Which of the crystals of three elements has the wanted elastic constant C11?

This example searches among 9 crystals of three elements. The goal is an elastic constant C11 of 420 GPa, within 10 GPa. Each run calculates one candidate with PBEsol in Quantum ESPRESSO. From earlier calculations, each candidate has a known mean nearest-neighbour distance. The table gives them.

| candidate | structure | mean nearest-neighbour distance (Å) |
|---|---|---|
| Li2AuSn | F-43m | 2.786 |
| Cd4SeS3 | P-43m | 2.544 |
| InBN2 | I-42d | 1.746 |
| TiSiC2 | P6_3mc | 1.912 |
| Al2CdS4 | spinel | 2.433 |
| Al2CS | I-42d | 2.060 |
| MgGeN2 | P3m1 | 1.876 |
| MgHgS2 | P3m1 | 2.479 |
| TiTa3C4 | P4/mmm | 2.172 |

Among crystals of three elements, a larger mean nearest-neighbour distance mostly goes with a lower elastic constant C11. This is known from earlier results, and it guides our choice.

First we calculate MgHgS2. This gives 82 GPa.

This is too low. So we pick a crystal with a smaller mean nearest-neighbour distance: TiSiC2, with 1.912 Å. It gives 344 GPa.

A linear estimate from the last two results gives a mean nearest-neighbour distance of about 1.748 Å. Among the crystals left, InBN2 is nearest, at 1.746 Å. There we get 418 GPa.

This is the crystal sought. We found it after three runs.